### Tuning the lattice parameter a of YCl (single layer) by share of Cl replaced by F

This section locates, by PBEsol calculations in SIESTA 5.4.2, the share of Cl replaced by F for which the lattice parameter a of YCl (single layer) equals 3.6342 Å within 0.0050 Å. Calculations are available only at 0, 12.5, 50 and 75 %.

At 75 %, the first calculation yields 3.5734 Å.

At the extreme setting the first result was too low, which leaves settings on one side only. The next run, at 12.5 %, gave 3.6617 Å.

Drawing a straight line through the last two results gives about 32 % for the target. At 50 %, the nearest setting available, the result is 3.6310 Å.

The result meets the target of 3.6342 Å within the tolerance, ending the search after three runs.